We want a crystal with an elastic constant C12 of 27.0 GPa, to within 4.0 GPa, from a list of 12 crystals of four elements. The calculations, with PET-OMat-S in UPET, go one candidate at a time.

Previous calculations have established the mean nearest-neighbour distance of every candidate. These values are collected in the following table.

| candidate | structure | mean nearest-neighbour distance (Å) |
|---|---|---|
| ScGaB2N4 | P-42m | 1.7449 |
| LaNdCrGa6 | F-43m | 2.6684 |
| MnCdAsCl | R3m | 2.5535 |
| Zn3Cd2Te2S3 | R3m | 2.5176 |
| HfWMoC2 | R3m | 2.1616 |
| Mg2HgTe2S | P3m1 | 2.6610 |
| AlFe6PN2 | I-42m | 1.9906 |
| VCrCl2F6 | Fm-3m | 2.1840 |
| YNbCS | R3m | 2.3973 |
| YFeNiSi2 | I-4m2 | 2.4333 |
| NaFeAs2O6 | R3 | 1.8757 |
| TiAl3Ni3Mo | R3m | 2.4890 |

In earlier results for crystals of four elements, the mean nearest-neighbour distance and the elastic constant C12 have mostly moved in opposite directions, so that a larger mean nearest-neighbour distance meant a lower elastic constant C12. The search follows this trend. For Zn3Cd2Te2S3, tried first, the elastic constant C12 is 34.7 GPa. The result is above the target. Turning to a crystal with a larger mean nearest-neighbour distance, we pick MnCdAsCl (2.5535 Å) and get 32.0 GPa. The last result lies above the target, which calls for a larger mean nearest-neighbour distance. The candidate Mg2HgTe2S, at 2.6610 Å, yields 28.6 GPa. This is close enough to the target of 27.0 GPa, so this crystal is the one the search was looking for, found after three runs.